Which of 12 crystals of space group R3m that contain arsenic has a c-axis thermal expansion coefficient at 300 K of 3.1 ×10⁻⁶/K, within 0.3 ×10⁻⁶/K, is determined with PBEsol in VASP, the c-axis thermal expansion coefficient at 300 K being calculated for one candidate at a time. Values of the shear modulus, obtained in earlier calculations, are given for each candidate in the following table.

| candidate | shear modulus (GPa) |
|---|---|
| InBAsN | 66.0 |
| GaInAs2 | 31.7 |
| Al3GaAs3P | 42.0 |
| GaInAsP | 36.5 |
| K4ZnAsP | 8.5 |
| Ga2SbAs | 34.7 |
| Al3BAs4 | 43.6 |
| K4CdAsP | 8.2 |
| B2SbAs | 100.1 |
| GaBAs2 | 64.4 |
| AlBAsN | 103.2 |
| AlBAs2 | 59.5 |

Earlier results for crystals of space group R3m that contain arsenic indicate that a higher shear modulus mostly comes with a smaller c-axis thermal expansion coefficient at 300 K, and the candidates are chosen with this in mind.

For B2SbAs, taken first, the c-axis thermal expansion coefficient at 300 K is found to be 4.2 ×10⁻⁶/K. Too high a value is obtained, so the search moves to a higher shear modulus. For AlBAsN, with 103.2 GPa, the result is 3.1 ×10⁻⁶/K. With this result, the search is concluded. This crystal meets the target.